Which of these 9 crystals of space group Pm-3m has a Young's modulus of 157.3 GPa, give or take 6.0 GPa? We work through them one by one with PBEsol runs in VASP 6.6.1. Earlier calculations give the volume per atom for all candidates, collected in this table.

| candidate | volume per atom (Å³) |
|---|---|
| Ca3SnSe4 | 25.661 |
| SnPb3Te4 | 32.827 |
| MgCu3O4 | 9.149 |
| Mg3PH3 | 15.675 |
| K3BrO | 27.714 |
| Sc3GeSn | 24.377 |
| Y3ScSb4 | 27.706 |
| K4H3I | 31.802 |
| Lu3InN | 19.683 |

In earlier results for crystals of space group Pm-3m, those with a larger volume per atom mostly showed a lower Young's modulus. So we lean on the volume per atom when choosing.

1. The first run is Ca3SnSe4, giving 78.8 GPa.
2. Too low, so we chose Mg3PH3, with a smaller volume per atom of 15.675 Å³. It gives 95.0 GPa.
3. Below target. Next is MgCu3O4, with a smaller volume per atom (9.149 Å³). Result: 173.1 GPa.

After three runs, the search ends without a suitable crystal. By the guiding rule and what we've computed, its volume per atom should lie between 9.149 Å³ and 15.675 Å³. No untried candidate does. The best we got was 173.1 GPa, for MgCu3O4.